### Matching a target effective electron mass within a set of crystals that contain magnesium

We searched 11 crystals that contain magnesium for an effective electron mass of 1.448 mₑ (within 0.050 mₑ). The effective electron mass of each candidate was computed in turn with rSCAN in VASP 6.6.1.

The following table collects the band gap for each candidate, as obtained in earlier calculations.

| candidate | band gap (eV) |
|---|---|
| Mg2Ge2SeC2S (Fmm2) | 0.780 |
| MgSiN2 (R3m) | 2.149 |
| MgGeSeC (Pmm2) | 0.499 |
| MgZnAl4O8 (F-43m) | 5.307 |
| CaMgPb2P4 (I-4) | 0.760 |
| Mg4Te2SeS (Pm) | 2.391 |
| MgZn3Se2S2 (P3m1) | 2.105 |
| MgPbP2 (I-42d) | 0.738 |
| MgZnTe2O8 (P2) | 2.056 |
| MgZnW2O8 (P2) | 3.415 |
| MgZnMo2O8 (P2) | 2.737 |

We are guided by earlier results for crystals that contain magnesium, in which a larger band gap mostly came with a larger effective electron mass.

The first candidate is MgGeSeC, with an effective electron mass of 0.350 mₑ.

The value lies below the target, so we move to MgZnW2O8, whose larger band gap of 3.415 eV should help. It gives 1.732 mₑ.

A straight line through the last two results puts the target at a band gap of about 2.816 eV. Of the candidates left, MgZnMo2O8 comes nearest, with 2.737 eV, and it gives 1.451 mₑ.

This is within the tolerance of the target value, so this crystal is the one we were looking for, found after three runs.